One at a time, 11 films that contain magnesium are calculated with r2SCAN in the unnamed plane-wave code until one reaches an ionisation energy of 5.923 eV, within 0.070 eV.

Earlier calculations give the band gap of each candidate:

| candidate | crystal structure | film | band gap (eV) |
|---|---|---|---|
| CaMg2Sb2(10-11) | P-3m1 | 7.1 Å | 1.420 |
| MgGeN2(11-20) | P3m1 | 12.8 Å | 1.056 |
| MgHgS2(010) | Cm | 10.3 Å | 2.044 |
| Mg4Zn3O7(100) | C2/m | 9.5 Å | 2.148 |
| MgCdTe2(11-20) | P3m1 | 4.6 Å | 3.066 |
| Mg2V2O7(110) | C2/m | 5.0 Å | 3.164 |
| MgHgTe2(11-20) | R3m | 4.6 Å | 2.290 |
| Mg2Hg2SeS3(11-20) | R3m | 8.4 Å | 2.004 |
| BaMg2As2(11-20) | P-3m1 | 13.4 Å | 1.726 |
| MgZnO2(110) | P4/mmm | 17.0 Å | 1.981 |
| MgZnSe2(10-10) | R-3m | 5.5 Å | 1.307 |

In earlier results for films that contain magnesium, those with a larger band gap mostly have a higher ionisation energy. The choice of candidate follows this trend.

The first run, on BaMg2As2(11-20), yields 4.183 eV. This is too low, so the next candidate has a larger band gap: Mg2V2O7(110), at 3.164 eV. It gives 7.824 eV. A linear estimate gives a band gap of about 2.413 eV for the target. Among those left, MgHgTe2(11-20) with 2.290 eV is closest, and its value is 5.691 eV. Too low, so the search moves to a larger band gap and takes MgCdTe2(11-20) (3.066 eV), which yields 6.065 eV. The search ends without a match. The results so far and the rule that guided the search indicate that the wanted crystal should have a band gap between 2.290 eV and 3.066 eV, but no untried candidate falls in that range. The closest result was that of MgCdTe2(11-20), at 6.065 eV.